# Finding the biaxial strain in the (0001) plane that gives Y2C (R-3m) the wanted density of states near the Fermi level

To find the biaxial strain in the (0001) plane that brings the density of states near the Fermi level of Y2C (R-3m) to 1.084 states/eV per atom, within a tolerance of 0.009 states/eV per atom, a sequence of PBEsol calculations was run with the unnamed plane-wave code. Calculations are available only at 0, +1.5, +3 and +4.5 %, so the answer has to be drawn from these settings.

At 0 %, the initial calculation yields 0.917 states/eV per atom. A value that is too low at the very end of the range leaves only the settings on one side to be tried, and the search accordingly moved to +1.5 %, where the result was 0.968 states/eV per atom.

Linear estimation from the two most recent results places the target near +4.9 %. The closest setting on offer is +4.5 %, where the result is 1.089 states/eV per atom. Since this meets the target of 1.084 states/eV per atom within the tolerance, the search ended here, having required three runs in all.